The aim is to find the biaxial strain in the (001) plane at which NaLiH2 (P4/mmm) has a strain normal to the plane of 0.4 %, within 0.1 %. Each run is a PBEsol calculation in VASP 6.6.1. Only -2, -1, +1 and +2 % are possible as settings for the runs.

The search starts at +2 %. The result is −0.8 %.

So far the result is too low. It is known that a crystal that is stretched in a plane usually gets thinner across it. This points to −1 % as the next setting, which gives 0.4 %. This is within the tolerance. The search is complete.